Selecting from point defects in crystals that contain titanium by defect formation energy

For 13 point defects in crystals that contain titanium, SevenNet-l3i5 calculations in SevenNet determine the defect formation energy one crystal at a time until one matches 15.17 eV within 0.60 eV. Earlier calculations give the outward shift of the neighbours of each candidate, listed below.

<table>
<tr><th>candidate</th><th>crystal structure</th><th>defect</th><th>mean outward shift of neighbours (Å)</th></tr>
<tr><td>Y2Ti2O7</td><td>Fd-3m</td><td>Ti vacancy, cell of 43 atoms</td><td>0.235</td></tr>
<tr><td>TiAl2</td><td>Cmmm</td><td>Ti-on-Al antisite (site 1 of 3), cell of 36 atoms</td><td>-0.010</td></tr>
<tr><td>TiO2</td><td>I4_1/amd</td><td>Ti vacancy, cell of 29 atoms</td><td>0.143</td></tr>
<tr><td>Li2TiF6</td><td>P4_2/mnm</td><td>F vacancy (site 1 of 2), cell of 35 atoms</td><td>0.268</td></tr>
<tr><td>ZrTiH2</td><td>Pmmm</td><td>H vacancy, cell of 31 atoms</td><td>-0.048</td></tr>
<tr><td>TiSi2</td><td>Fddd</td><td>Si-on-Ti antisite, −3% biaxial strain in the (010) plane, cell of 36 atoms</td><td>0.036</td></tr>
<tr><td>TiSnPb2O6</td><td>R3m</td><td>Ti-on-Pb antisite (site 2 of 2), cell of 30 atoms</td><td>-0.057</td></tr>
<tr><td>Zr2HfTiO8</td><td>I-42m</td><td>Zr vacancy, cell of 23 atoms</td><td>0.289</td></tr>
<tr><td>Sr3Ti2O7</td><td>I4/mmm</td><td>O vacancy (site 3 of 3), cell of 23 atoms</td><td>0.173</td></tr>
<tr><td>TiGa3N4</td><td>Pm-3m</td><td>N vacancy (next to 4 Ga and 2 Ti), cell of 31 atoms</td><td>-0.081</td></tr>
<tr><td>TiGeO4</td><td>Cmmm</td><td>Ge vacancy, cell of 23 atoms</td><td>0.191</td></tr>
<tr><td>ZrTi2C3</td><td>P-3m1</td><td>C vacancy (next to 6 Ti), cell of 23 atoms</td><td>0.124</td></tr>
<tr><td>Ba2HfTiO6</td><td>Fm-3m</td><td>Ba vacancy, cell of 39 atoms</td><td>0.063</td></tr>
</table>

The search draws on a trend from earlier results: point defects in crystals that contain titanium with a larger outward shift of the neighbours mostly have a higher defect formation energy.

The Ti-on-Pb antisite in TiSnPb2O6 comes first and gives a defect formation energy of -0.83 eV.

That is too low, so the next candidate has a larger outward shift of the neighbours: the Zr vacancy in Zr2HfTiO8, at 0.289 Å. It gives 15.47 eV.

That matches the target of 15.17 eV within the tolerance, and the search ends after two runs.